### Matching a target minimum direct gap within a set of crystals that contain germanium

This page tracks a search through 12 crystals that contain germanium for a minimum direct gap of 4.45 eV within 0.20 eV, with each candidate calculated separately in VASP at the HSE06 level. Before these calculations, all structures were relaxed with r2SCAN.

For guidance, the table below gives the known mean atomic mass of each candidate.

```json
[
  {"candidate": "Mg3ZnGe2O8 (R-3m)", "mean atomic mass (u)": 29.4},
  {"candidate": "GeS2 (I-42d)", "mean atomic mass (u)": 45.6},
  {"candidate": "Ge7Sn5 (C2)", "mean atomic mass (u)": 91.8},
  {"candidate": "Cu4SiGeS6 (P1)", "mean atomic mass (u)": 45.6},
  {"candidate": "Si3GeO8 (P3)", "mean atomic mass (u)": 23.7},
  {"candidate": "HfGeN2O (I4mm)", "mean atomic mass (u)": 59.0},
  {"candidate": "Si11Ge (P3m1)", "mean atomic mass (u)": 31.8},
  {"candidate": "ScAuGe (half-Heusler)", "mean atomic mass (u)": 104.9},
  {"candidate": "GeSe (rock salt)", "mean atomic mass (u)": 75.8},
  {"candidate": "ZrSi2GeO8 (P3m1)", "mean atomic mass (u)": 29.0},
  {"candidate": "SiGe3 (P3m1)", "mean atomic mass (u)": 61.5},
  {"candidate": "Si3GeO8 (Cmmm)", "mean atomic mass (u)": 23.7}
]
```

The choice is guided by a pattern seen in earlier results for crystals that contain germanium: a higher mean atomic mass mostly comes with a smaller minimum direct gap. The first candidate is Si11Ge, and its minimum direct gap comes out as 1.61 eV. Below target. A candidate with a lower mean atomic mass is taken: Si3GeO8 (P3), mean atomic mass = 23.7 u, giving 6.77 eV. From a straight line through the previous two points, the target should correspond to a mean atomic mass near 27.3 u. ZrSi2GeO8, with 29.0 u, is the closest candidate left and comes out at 5.85 eV. A linear estimate based on the last two results points to a mean atomic mass of about 37.1 u. Among the candidates still open, Mg3ZnGe2O8 (29.4 u) is nearest, giving 4.41 eV. This crystal meets the tolerance, and the search closes after four runs.